# Finding the pressure at which Sc2Ge2Te5 (R3m) reaches a given volume per atom

The volume per atom of Sc2Ge2Te5 (R3m) depends on the pressure. We seek the setting that gives 27.9 Å³, within 0.1 Å³, using calculations with rev-vdW-DF2 in VASP 6.6.1. Runs may be carried out at 0, 0.5, 1 and 1.5 GPa, and at no other settings.

We begin at 0 GPa, which yields 28.8 Å³.

As the value found so far is too high and pressure lowers the volume per atom, the search continues with 1 GPa. The result at this setting is 27.9 Å³.

This lies within the tolerance of the target, and the search ends here after two runs.